We want to find the biaxial strain in the (0001) plane at which ZrHf2S6 (R-3) has an effective electron mass of 0.61 mₑ, give or take 0.01 mₑ. To find it, we run PBE+D3(BJ) in VASP 6.6.1. The set of possible runs is limited to 0, +0.75, +1.5 and +2.25 %.

So first we try 0 %. That gives 0.57 mₑ. So the opening run was at the edge of the range, and it gave too low a value. There is no room to go further out, which means every remaining candidate is on one side. We take +1.5 % next and get 0.66 mₑ.

Using a straight line through the two latest runs, we'd expect the target at about +0.67 %. We run the nearest setting, +0.75 %, and get 0.61 mₑ. Since this is within the tolerance of the target value, there is no need for another run.